At which share of Se replaced by S does the lattice parameter a of CaSn3Se4 (Pm-3m) reach 6.00 Å, within 0.01 Å? To answer this I ran calculations with r2SCAN in the unnamed plane-wave code. Only the settings 0, 25, 50, 75 and 100 % can be run, and no values in between.

The first run, at 25 %, gave 5.95 Å. This value is too low. As one run does not show which way to go, I tried 50 % next, which gave 5.90 Å.

That moved away from the target, so I turned to 0 %, on the other side, which gave 6.00 Å. With this result the target is met within the tolerance, after three runs.